You want to know what pressure brings the volume per atom of CaIrS2O (Cmcm) to 15.527 Å³, give or take 0.070 Å³. I find out with r2SCAN in VASP 6.6.1. Keep in mind that the setup allows 0, 2.5, 5, 7.5 and 10 GPa and nothing else.

I start at 0 GPa and get 16.314 Å³.

So far the value comes out too high. I choose 2.5 GPa next because pressure lowers the volume per atom, and it gives 15.891 Å³.

Drawing a straight line through the last two results, I expect the target near 4.7 GPa. I run the nearest available setting, 5 GPa, and get 15.528 Å³.

That result is close enough to 15.527 Å³, and the search ends after three runs.